# Search over biaxial strain in the (001) plane for a chosen density of LaTiTaO6 (Pna2_1)

For LaTiTaO6 (Pna2_1) I look for the biaxial strain in the (001) plane that brings the density to 6.76 g/cm³, give or take 0.01 g/cm³, using PBE in VASP 6.6.1. Runs are possible at -2.25, -1.5, -0.75 and 0 % only, so I have to work with those points.

Run 1, at 0 %, gives 6.67 g/cm³. The last result is too low, and stretching a crystal usually lowers its density. I therefore chose -0.75 % as the next setting. Result: 6.74 g/cm³. Still short of the target in the same direction, so next is -1.5 %. Result: 6.79 g/cm³. I end the search without a match. 6.76 g/cm³ lies between the results for -1.5 % and -0.75 %, which are neighbours, yet both miss by more than the tolerance. -0.75 % comes nearest with 6.74 g/cm³. Interpolating linearly between them, I would expect 6.76 g/cm³ at about -1.05 %.